In this example we had 13 crystals that contain tungsten and wanted to find one with a minimum direct gap of 1.523 eV, within 0.030 eV. We calculated the minimum direct gap with PBE in CP2K, one candidate at a time. The structures used here came from an earlier relaxation with PBE+D3(BJ). Before starting, we collected the known mean atomic mass of each candidate in a table.

| candidate | mean atomic mass (u) |
|---|---|
| W4SeS7 (P3m1) | 86.56 |
| WMoTe4 (C2/m) | 131.70 |
| WSeS (P6_3mc) | 98.29 |
| W2SeS3 (Pm) | 90.47 |
| WSeS (P3m1) | 98.29 |
| W3MoS8 (Pmm2) | 75.33 |
| WMo3S8 (Cm) | 60.68 |
| WMoS4 (R3m) | 68.01 |
| WMo3Se3S5 (Pm) | 72.41 |
| WMoTe4 (P-6m2) | 131.70 |
| W2Se3S (P-3m1) | 106.11 |
| WO2 (R3m) | 71.95 |
| WMoTeS3 (P3m1) | 83.93 |

We used a trend seen in earlier results for crystals that contain tungsten: those with a higher mean atomic mass mostly had a smaller minimum direct gap. This guided which candidate we picked. As the first candidate we took W2Se3S. The result was 0.941 eV. Since the value was too low, the next candidate needed a lower mean atomic mass. We took WMoS4 (68.01 u), which gave 1.578 eV. A straight line through the last two results gave about 71.30 u for the mean atomic mass we needed. The closest candidate still available was WO2, at 71.95 u, and it gave 1.542 eV. This crystal met the target of 1.523 eV within the tolerance, so we stopped.